Biaxial strain in its plane as a control on the band gap of BiSbTe2Se (single layer)

The task: find the biaxial strain in its plane at which BiSbTe2Se (single layer) has a band gap of 0.843 eV, within 0.020 eV. We calculate with r2SCAN+D3(BJ) in VASP. Runs are available at -3, -1.5, 0, +1.5 and +3 % and at no other setting, so the answer must be one of these.

At 0 %, our first run yields 0.965 eV.

Too high. With only one run we lack a direction, so we calculate at -3 % and find 1.160 eV.

The last two runs, joined by a straight line, put the target at about +1.9 %. We take +1.5 % as the nearest setting and find 0.834 eV.

This is within the tolerance, so the search stops here.